This study identifies, by calculation, the pressure required for the effective electron mass of ScGaO3 (R32) to equal 0.538 mₑ within 0.004 mₑ. All runs use PBEsol+D3(BJ) as implemented in the unnamed plane-wave code. The search is restricted to the discrete settings 0, 4, 8 and 16 GPa.

The first calculation, at 0 GPa, gives 0.456 mₑ.

Because the first run, performed at the limiting setting, fell short of the target, the search is confined to one side, and 4 GPa is evaluated next, yielding 0.476 mₑ.

A straight line through the last two runs reaches the target at approximately 16.4 GPa. The nearest available setting, 16 GPa, gives 0.538 mₑ.

As this matches 0.538 mₑ within the tolerance, the procedure is complete after three runs.